This search concerns HgF2 (fluorite) and its mean nearest-neighbour distance. The target is 2.382 Å, with a tolerance of 0.002 Å. The setting to vary is the pressure, and the runs use PBEsol in VASP. The only settings that can be computed are 0, 1.5, 3 and 6 GPa.

The first setting tried is 0 GPa. The calculation gives 2.403 Å. The last value was too high. It is known that pressure usually brings the atoms closer together. We therefore try 1.5 GPa. With this setting the result is 2.391 Å.

A linear estimate from the last two runs puts the target near 2.6 GPa. The closest setting that can be used is 3 GPa. The run there gives 2.381 Å. That meets the target of 2.382 Å. No further runs are needed.

The following table collects every run described so far. The rows follow the order of the calculations.

\begin{tabular}{lr}
\hline
pressure (GPa) & mean nearest-neighbour distance (Å) \\
\hline
0 & 2.403 \\
1.5 & 2.391 \\
3 & 2.381 \\
\hline
\end{tabular}